The task is to find, among 11 crystals that contain scandium, one whose shear modulus is 145 GPa to within 5 GPa. Each candidate is calculated in turn with PET-OMat-S in UPET. The table below lists the formation energy of each candidate, taken from earlier calculations.

| candidate | structure | formation energy (eV/atom) |
|---|---|---|
| ScAlAsP | Cc | -0.68 |
| ScTaPd6 | P4/mmm | -0.68 |
| Y2Sc3AlN6 | Pmmm | -1.62 |
| ScMn2Sb2 | P-3m1 | -0.15 |
| Sc7AlN8 | R-3m | -1.85 |
| Sc2Al3Ni | P-3m1 | -0.37 |
| Sc6InSnC2 | Fm-3m | -0.77 |
| ScFeRh | Imma | -0.52 |
| ScNbSi4 | I4/mmm | -0.19 |
| Y2Sc3N5 | R-3m | -1.85 |
| Sc2TiNbAg4 | Pmm2 | 0.02 |

Earlier results for crystals that contain scandium show that those with a higher formation energy mostly have a lower shear modulus. We use this to guide the choice.

1. Our first calculation is for ScFeRh, with a result of 56 GPa.
2. The result is below the target, so the next candidate should have a lower formation energy. We take Sc7AlN8, whose formation energy is -1.85 eV/atom, and get 143 GPa.

This crystal meets the target of 145 GPa within the tolerance, so it is the one we were looking for. The search took two runs.